We have 15 crystals that contain nitrogen and want one with a density of states near the Fermi level of 0.208 states/eV per atom, allowing 0.040 states/eV per atom. Calculations with PBEsol+SOC in VASP 6.6.1 are made for one candidate at a time. The crystal structures used here had been relaxed beforehand with PBEsol.

We start from the mean atomic mass of the candidates, known in advance and given in the following table.

| candidate | mean atomic mass (u) |
|---|---|
| ZrHfN2 (P6_3/mmc) | 74 |
| ZrHfSiN3 (I4mm) | 57 |
| La2BiN (P4/nmm) | 125 |
| Fe3N2 (I4/mmm) | 39 |
| Sc3InN (Pm-3m) | 53 |
| TaNbN2 (P-6m2) | 75 |
| Nb2MoCN2 (P-6m2) | 54 |
| Mn3N (P-6m2) | 45 |
| Fe3N (P-6m2) | 45 |
| V3N (P-6m2) | 42 |
| ZrHfAlN3 (I4mm) | 56 |
| Nb2WCN2 (P-6m2) | 68 |
| Cd3N (P-6m2) | 88 |
| Gd4BiSbN4 (P4/mmm) | 102 |
| ZrHfTiN3 (I4mm) | 60 |

For crystals that contain nitrogen, earlier results suggest that mean atomic mass and density of states near the Fermi level mostly move in opposite directions. A candidate with a higher mean atomic mass is therefore likely to have a lower density of states near the Fermi level, and we choose accordingly.

1. The first candidate is ZrHfSiN3, and its density of states near the Fermi level comes out as 0.134 states/eV per atom.
2. This is too low, so we turn to a crystal with a lower mean atomic mass: Sc3InN, whose mean atomic mass is 53 u. It gives 0.460 states/eV per atom.
3. The value lies above the target. Moving to a higher mean atomic mass, we calculate ZrHfAlN3, whose mean atomic mass is 56 u, and get 0.191 states/eV per atom.

That is close enough to the target of 0.208 states/eV per atom, so this crystal is our answer.